Which of the crystals that contain palladium has the wanted elastic constant C12

The task is to find a crystal with an elastic constant C12 of 74 GPa, within 5 GPa, among 9 crystals that contain palladium. Calculations run one by one with PBE in CP2K 2026.2.

The formation energy of each candidate is known from earlier calculations. The table below lists them.

```
candidate             formation energy (eV/atom)
Pd3Ru (Cu3Au type)                        0.2021
AgAuPd2 (Heusler)                        −0.0287
YPdBi (half-Heusler)                     −0.9510
LiPd (CsCl type)                         −0.3656
BaPd2AsP (P4mm)                          −0.7401
SrGa2Pd2 (I4/mmm)                        −0.6726
PdRu (P4/mmm)                             0.2677
TiPd3 (Cu3Au type)                       −0.6456
AgAuPd6Sn4 (P-3m1)                       −0.2867
```

Earlier results for crystals that contain palladium show a trend. Those with a higher formation energy mostly have a higher elastic constant C12. This guides the choice of the next candidate. Starting candidate: BaPd2AsP, with 28 GPa. That is too low. Next comes a crystal with a higher formation energy: LiPd, at −0.3656 eV/atom. It gives 63 GPa. The two latest results on a straight line point to a formation energy near −0.2479 eV/atom. Of the remaining crystals, AgAuPd6Sn4 is closest, with −0.2867 eV/atom. It gives 115 GPa. End of search. The formation energy of the wanted crystal should be between −0.3656 eV/atom and −0.2867 eV/atom. That estimate rests on the results and on the search rule. No untried candidate falls in this range. The closest result came from LiPd: 63 GPa. Total: three runs.